The question is which of 10 crystals that contain bismuth reaches a minimum direct gap of 2.54 eV within 0.10 eV. Calculations with HSE06@PBE in GPAW address one candidate at a time. The crystal structures were relaxed beforehand with PBE+D3(BJ). The mean atomic mass of each candidate is already known:

```
candidate,structure,mean atomic mass (u)
Bi3SbTe6,Cm,151
BiSeCl,Pnma,108
BiI3,C2/m,147
BiSCl,Pnma,92
GaBiCS,R3m,81
Al2BiPO8,P222,35
Bi2Se2S,R-3m,122
AgBiAsCl,R3m,107
BiPF10,P-1,36
Zn3Bi2S2Cl8,C2/m,64
```

Guide for the choice: in earlier results on crystals that contain bismuth, those with a higher mean atomic mass mostly had a smaller minimum direct gap. The search begins with BiSeCl, which gives 2.42 eV. That is too low. Next comes a crystal with a lower mean atomic mass: BiSCl, at 92 u. It gives 2.52 eV. This crystal is the one sought. Search complete.